Of 11 films that contain cadmium, one is sought whose surface energy is 0.91 J/m², within 0.02 J/m². Runs use LDA in Quantum ESPRESSO, one candidate after another.

Earlier calculations give the mean nearest-neighbour distance of each candidate, as listed below.

```
candidate         crystal structure    film  mean nearest-neighbour distance (Å)
ZnCdO2(11-20)                   R3m   6.6 Å                               1.9325
SrMgScCd(110)                  P4mm  10.4 Å                               3.0034
ZnCd2Te2S(010)                 Imm2   8.6 Å                               2.5388
CdTe(110)               zinc blende   6.8 Å                               2.7439
MnCdTe2(11-20)                P-3m1   4.1 Å                               2.7945
CdHgSeS(11-20)                 P3m1   6.3 Å                               2.4916
Mg2CdO3(10-10)                P-3m1  10.6 Å                               2.0118
Cd2TeSe(11-20)                 P3m1   8.8 Å                               2.6115
Cd5Te4S(11-20)                  R3m   4.5 Å                               2.6303
MgZn3CdS5(11-20)                R3m   3.8 Å                               2.2501
CdSnO3(0001)                    R-3   4.9 Å                               2.0621
```

Earlier results for films that contain cadmium show that those with a larger mean nearest-neighbour distance mostly have a lower surface energy. This guides the choice here, though the rule is drawn from films that contain cadmium only.

1. Cd2TeSe(11-20) is calculated first and gives 0.31 J/m².
2. The result falls short. Choosing a smaller mean nearest-neighbour distance leads to MgZn3CdS5(11-20) (2.2501 Å), which gives 0.50 J/m².
3. Below the target, so the search moves to a smaller mean nearest-neighbour distance. CdSnO3(0001), with 2.0621 Å, gives 0.73 J/m².
4. Since the value is too low, ZnCdO2(11-20) is chosen for its smaller mean nearest-neighbour distance of 1.9325 Å. Its result is 0.91 J/m².

That result meets the target of 0.91 J/m², and the search stops after four runs.